This section describes how I searched for the biaxial strain in the (110) plane at which the mean nearest-neighbour distance of MgIn (P4/mmm) equals 3.2029 Å within 0.0020 Å, with calculations at the PBE level in VASP. Only -2, -1, 0, +1 and +2 % can be used as settings.

Starting at 0 %, I obtain 3.1967 Å. At this point the result was too low. It is known that stretching a crystal usually moves its atoms apart, so the next run used +2 % and gave 3.2095 Å.

A straight line through the last two runs reaches the target at about +1.0 %. The nearest available setting is +1 %, which gives 3.2017 Å. The value is within the tolerance, so the search was complete after three runs.